The question here is at which share of Ge replaced by Si the Young's modulus of NbCoGe (half-Heusler) reaches 269.7 GPa, within 1.0 GPa. We answer it with PBEsol calculations in VASP. Keep in mind that runs are possible only at 0, 25, 50, 75 and 100 %, and at no other setting.

We begin at 75 %, which gives 285.9 GPa. The result is too high, and we need a second point to know which way to move. At 100 % we get 290.3 GPa. Wrong direction. We turn around and try 25 %, which gives 275.1 GPa.

We keep going in the same direction, to 0 %, since the last step didn't reach the target. The result is 269.2 GPa. Close enough, so no further runs are needed. An interpolation between the runs suggests that exactly 269.7 GPa is reached at about 2.1 %.